Which share of Ga replaced by Al gives Ga8SbP7 (Cm) the wanted formation energy

Question: which share of Ga replaced by Al brings the formation energy of Ga8SbP7 (Cm) to -0.3391 eV/atom, within 0.0070 eV/atom? Method: PBE+D3(BJ) in SIESTA. No setting other than 0, 12.5, 62.5, 75 and 100 % is open for a run.

Starting at 100 % gives a value of -0.4883 eV/atom. The search began at the end of the range. That first value was too low. So the remaining settings all lie on one side. Next comes 75 %, which gives -0.4451 eV/atom. The next setting comes from a straight line through the last two runs, which gives about 14 %. The nearest available choice is 12.5 %. The run there gives -0.3379 eV/atom. The search ends here, after three runs. The result is within the tolerance.